The question is which biaxial strain in the (111) plane gives GdBi (rock salt) a strain normal to the plane of 0.9 %, allowing 0.2 %. It is settled by PBEsol calculations in VASP. Calculations are available only at the following settings: -1.6, -0.8, +0.8 and +1.6 %.

The search begins at +1.6 %, with a result of −1.7 %. Given that a crystal that is stretched in a plane usually gets thinner across it, and that the present result is too low, the search continues with +0.8 %. The value there is −0.8 %.

On a straight line through the previous two results the target falls at about −0.71 %. Running at −0.8 %, the nearest setting, gives 0.8 %. With that, the result lies within the tolerance, and the search stops after three runs.